The aim here is to find the biaxial strain in the (11-20) plane at which Ga2AsP (R3m) has a band gap of 0.687 eV, to within 0.020 eV, using PBE in GPAW. The calculations are limited to a fixed set of settings, namely -1.5, -0.75, 0, +0.75 and +1.5 %.

The first run, at -1.5 %, gives 0.754 eV. With the first run already at an end of the range and its value too high, there was just one direction left to go. Moving that way to -0.75 % gave 0.722 eV.

A straight line through the last two runs reaches the target at about +0.07 %. The nearest available setting is 0 %, which gives 0.674 eV. This meets the tolerance, and the search ends here, having taken three runs in total.